Calculations with PBEsol in Quantum ESPRESSO 7.5, done one candidate at a time, are used to find which of 8 crystals of space group I-4m2 that contain nitrogen has a phonon-limited hole mobility at 300 K of 144.0 cm²/(V s) within 5.0 cm²/(V s). For the mobility, the bands were fitted to HSE06 in VASP, and the electron–phonon couplings come from a GGA in Quantum ESPRESSO. Each candidate's band gap, taken from earlier calculations, is shown in the following table.

| candidate | band gap (eV) |
|---|---|
| GaB2PN2 | 0.78 |
| ScGa2N3 | 1.88 |
| AlB2PN2 | 0.84 |
| AlB2N3 | 3.02 |
| AlIn2N3 | 0.46 |
| Sc2InN3 | 1.88 |
| Al2GaN3 | 3.13 |
| InB2PN2 | 0.00 |

Among crystals of space group I-4m2 that contain nitrogen, a larger band gap has mostly gone with a lower phonon-limited hole mobility at 300 K in earlier results, and the search uses this to choose. Starting with Sc2InN3 gives 62.0 cm²/(V s). The value is below the target. A candidate with a smaller band gap, InB2PN2 at 0.00 eV, gives 147.3 cm²/(V s). This crystal matches the target of 144.0 cm²/(V s) and is the one that was looked for. The search ends after two runs.